Using UPET with PET-MAD-S 1.6, we search for the biaxial strain in the (010) plane that gives CuAu3Sn4 (P2/m) a density of 10.93 g/cm³, accepting any result within 0.01 g/cm³ of this value. Only the settings -2.4, -1.6, -0.8 and 0 % are admissible in the runs, which means that the search proceeds over these values alone.

Starting at 0 %, we obtain 10.70 g/cm³.

As the current result is too low and stretching a crystal usually lowers its density, the search continues on the side this indicates, with -1.6 %. That run gives 10.85 g/cm³.

Fitting a straight line to the last two results suggests a setting of about -2.45 %. The run at -2.4 %, which is closest to this estimate, gives 10.93 g/cm³.

Since this falls inside the tolerance, the search ends, after three runs in total.